The question is at which share of Ni replaced by Co the density of NiPt4 (I4/m) reaches 19.01 g/cm³, within 0.01 g/cm³. We answer it with r2SCAN calculations in VASP. Only the settings 0, 33.3, 66.7 and 100 % can be used here, so any value in between has to be judged from these runs.

Run 1 is at 100 % and yields 18.96 g/cm³. Starting from an extreme setting, the first result was too low. Settings on that side are exhausted by definition, so we move inward to 66.7 %. The result there is 19.01 g/cm³. This is acceptably close to the target of 19.01 g/cm³, so the search is complete.